For ZnCdTeSe (R3m), the biaxial strain in the (0001) plane is varied until the strain normal to the plane comes to 1.086 % within 0.100 %, with each run calculated by Stillinger-Weber in LAMMPS. For now, the runs are limited to the settings -1.6, -0.8, +0.8 and +1.6 %.

The first run, at +1.6 %, gives -1.100 %. So far the result is too low. It is known that a crystal that is stretched in a plane usually gets thinner across it. Following this, the search moves to +0.8 % and obtains -0.548 %. Next, -1.6 % is chosen as the setting nearest to -1.57 %, where a straight line through the last two runs meets the target. It gives 1.141 %. Here the result falls within the tolerance around the target 1.086 %, and the search ends.